Among 10 sodium vacancies, one with a defect formation energy of 2.252 eV is sought. The tolerance is 0.100 eV. Calculations use PBE in VASP and cover one candidate per run. The outward shift of the neighbours of each candidate is known from earlier calculations. The values are listed below.

```
candidate   crystal structure                                                                  defect  mean outward shift of neighbours (Å)
Na2MnZnSb2              P-4m2                                            Na vacancy, cell of 23 atoms                                −0.012
Na5LiF6                 P-3m1                              Na vacancy (site 3 of 3), cell of 35 atoms                                 0.149
Na3ZrF8                  Cmcm                              Na vacancy (site 2 of 2), cell of 23 atoms                                 0.494
NaInO2                   R-3m  Na vacancy, +2.4% biaxial strain in the (0001) plane, cell of 27 atoms                                 0.087
KNaSb2O6                   R3                                            Na vacancy, cell of 39 atoms                                 0.044
NaBiS2                   R-3m                                            Na vacancy, cell of 27 atoms                                 0.092
NaLiPt4                 F-43m                                            Na vacancy, cell of 23 atoms                                −0.109
NaTlO2                   R-3m                                            Na vacancy, cell of 27 atoms                                 0.124
Na3VH6O7                   R3                                            Na vacancy, cell of 33 atoms                                 0.138
NaCNO                     R3m                                            Na vacancy, cell of 31 atoms                                 0.208
```

For sodium vacancies, earlier results link the outward shift of the neighbours to the defect formation energy. A larger outward shift of the neighbours mostly means a higher defect formation energy. Candidates are chosen accordingly. First, the Na vacancy in Na3ZrF8 is tried. Its defect formation energy is 5.721 eV. The value lies above the target. So the next candidate should have a smaller outward shift of the neighbours. The Na vacancy in NaTlO2 is chosen, at 0.124 Å. Its result is 3.834 eV. Too high. The next pick is the Na vacancy in NaLiPt4, whose outward shift of the neighbours is smaller, at −0.109 Å. It gives 2.284 eV. This crystal matches the target of 2.252 eV. The search is complete after three runs.